Using SIESTA with RPBE, we go through 14 crystals of space group P3m1, one at a time, to find a density of states near the Fermi level of 0.32 states/eV per atom within 0.02 states/eV per atom. Earlier calculations give the volume per atom of each candidate, listed below.

| candidate | volume per atom (Å³) |
|---|---|
| GaIn2As2N | 24.11 |
| HfTiWN3 | 10.74 |
| Ga2SbP | 26.59 |
| Si2C | 13.22 |
| ZrHfCN | 12.67 |
| Si2Pb | 28.09 |
| TiWN | 12.47 |
| Ga2PN | 16.86 |
| Rb5Au3 | 55.25 |
| CdGeN2 | 14.77 |
| InNiCu | 15.46 |
| InCuAg2 | 18.90 |
| InCuAu | 18.91 |
| HfTiMoN3 | 10.73 |

For crystals of space group P3m1, earlier results suggest a simple guide: a larger volume per atom usually comes with a lower density of states near the Fermi level.

The first candidate is InNiCu, with a density of states near the Fermi level of 0.52 states/eV per atom. We need to come down, so we try a larger volume per atom: Si2Pb at 28.09 Å³, which gives 0.10 states/eV per atom. A straight line through the last two results puts the target at a volume per atom of about 21.47 Å³. Of the crystals left, InCuAu comes nearest, at 18.91 Å³, and gives 0.33 states/eV per atom. This crystal is the one we were looking for, and the search stops here.